## Screening crystals of 5 elements for a target formation energy

This memo reports a search among 9 crystals of 5 elements for one with a formation energy of -3.422 eV/atom, to within 0.100 eV/atom. Candidates are calculated one after another with r2SCAN using the unnamed plane-wave code. Below are the candidates with their volume per atom, obtained in earlier calculations.

| candidate | volume per atom (Å³) |
|---|---|
| Ba3SrH6Se12N2 (P-6) | 24.003 |
| BaSrTiPbO6 (Pmm2) | 14.094 |
| Zr2HfTiSi3Ge (Pm) | 17.084 |
| Cu2HgSiSe3S (Cm) | 21.649 |
| BaSrZrSnO6 (P4/nmm) | 14.126 |
| Ba4Hf2TiNbO12 (I4/mmm) | 13.956 |
| Al4GaIn5Sb8As2 (C2) | 30.695 |
| Al4Ga2In2As5N3 (Pm) | 18.662 |
| Nb3Ru3Si2GeSn (Pm) | 17.114 |

Among crystals of 5 elements, a larger volume per atom has mostly gone with a higher formation energy in earlier results, and the search uses this as a guide. The first candidate is Cu2HgSiSe3S, and its formation energy comes out as -0.391 eV/atom. With the result too high, the search moves to Ba4Hf2TiNbO12, whose volume per atom is 13.956 Å³, a smaller value. It yields -3.451 eV/atom. The crystal meets the requirement, so no further candidates are checked. Total: two runs.